Which of 8 crystals of space group Cm that contain nitrogen reaches a band gap of 2.102 eV, to within 0.100 eV? Candidates are calculated in turn with r2SCAN in VASP. All structures were first relaxed with PBE and then used for these calculations.

For all candidates, the mean atomic mass is available beforehand:

| candidate | mean atomic mass (u) |
|---|---|
| Sc2AlIn3N6 | 45.45 |
| YAl2In2N5 | 44.25 |
| ScAl3N4 | 22.74 |
| Zr2HfTiN4 | 58.10 |
| YSc2AlIn2N6 | 43.29 |
| B2PN | 16.65 |
| GaInSbN | 80.08 |
| YAl3Ga2N6 | 32.78 |

Within crystals of space group Cm that contain nitrogen, those with a higher mean atomic mass have mostly shown a smaller band gap in earlier results, and the selection follows this rule. First, YAl2In2N5 is calculated, giving a band gap of 1.555 eV. Since the result falls short of the target, the next choice is YAl3Ga2N6, whose mean atomic mass of 32.78 u is lower. It yields 2.937 eV. A straight line through the last two results puts the target at a mean atomic mass of about 39.71 u. Of the remaining candidates, YSc2AlIn2N6 comes nearest with 43.29 u and gives 2.070 eV. This crystal meets the target of 2.102 eV, so the search ends after three runs.